At which strain along [001] under uniaxial stress does the band gap of BaZr2PbO6 (Pmm2) come to 3.361 eV? We accept results within 0.007 eV. The calculations use PBE in CP2K. The runs are limited to -1.6, -0.8, 0, +0.8 and +1.6 %.

The first result, at 0 %, is 3.284 eV. This is too low. One run does not show which way to go. So we make a second run at +1.6 %. It gives 3.365 eV. That is close enough to the target of 3.361 eV. The search stops here. If we interpolate between the runs, the value would be exactly 3.361 eV at about +1.521 %.